Among 11 crystals of space group Cm, the aim is to find one whose effective electron mass is 0.09 mₑ, within 0.02 mₑ. Each candidate is calculated in turn with optB88-vdW using VASP 6.6.1. All structures used here had previously been relaxed with r2SCAN.

The table below lists the minimum direct gap of every candidate, taken from earlier calculations.

```
candidate,minimum direct gap (eV)
MgZnCd2Se4,0.951
Ga2SiGeO7,2.927
Sc2SiGeO7,4.597
MgZnCd2S4,1.582
ScInO3,2.577
Sc2AlGaS6,0.826
La2SiGeO7,4.338
NbIn2SbO8,2.111
In2SiGeO7,2.575
MgZnCd2Te4,0.985
Al3B5N8,3.476
```

In earlier results for crystals of space group Cm, minimum direct gap and effective electron mass have mostly risen together, a larger minimum direct gap going with a larger effective electron mass. This helps decide which candidate to try.

For the first candidate, Al3B5N8, the result is 0.42 mₑ. To bring the value down, a crystal with a smaller minimum direct gap is chosen: ScInO3, at 2.577 eV. It gives 0.34 mₑ. That is too high, so a crystal with a smaller minimum direct gap comes next: MgZnCd2S4, whose minimum direct gap is 1.582 eV. It gives 0.17 mₑ. A linear estimate places the target at a minimum direct gap of about 1.114 eV. The nearest candidate still available is MgZnCd2Te4, with 0.985 eV, and its result is 0.09 mₑ. Since the value is within the tolerance, this crystal is the answer, and no further crystals need to be checked.